Control of the density of NbSb2 (C2/m) by way of the biaxial strain in the (010) plane

This search looks for the biaxial strain in the (010) plane at which the density of NbSb2 (C2/m) equals 8.242 g/cm³, with a tolerance of 0.009 g/cm³. The calculations are done with MACE-MPA-0 in MACE. No setting other than -1.6, -0.8, 0, +0.8 and +1.6 % is available for a run.

The first run, at +1.6 %, gives 8.112 g/cm³. The current result is too low, and stretching a crystal usually lowers its density. This points to +0.8 % as the next setting. The run there gives 8.159 g/cm³. A straight line through the last two runs reaches the target at about −0.61 %. The nearest available setting is −0.8 %, which gives 8.248 g/cm³. With the target at 8.242 g/cm³, the result falls within the tolerance. The search therefore stops.